## Setting the volume per atom of K4AgAuSb2 (C2/m) by share of Sb replaced by Bi

I ran PBE in VASP to find the share of Sb replaced by Bi at which K4AgAuSb2 (C2/m) reaches a volume per atom of 35.4 Å³. The tolerance was 0.1 Å³. At the moment the only settings I can compute are 0, 25, 50, 75 and 100 %.

The first run, at 75 %, gives 36.3 Å³. The value is above the target. With a single run the direction is unclear, so I tried 50 %. That gives 35.9 Å³. The linear estimate from the last two runs is about 19 %. I used 25 %, the closest setting, and got 35.4 Å³. That result meets the target within the tolerance. No further runs are needed.

This table gives each run in the order I made it.

```
share replaced (%)  volume per atom (Å³)
75                                  36.3
50                                  35.9
25                                  35.4
```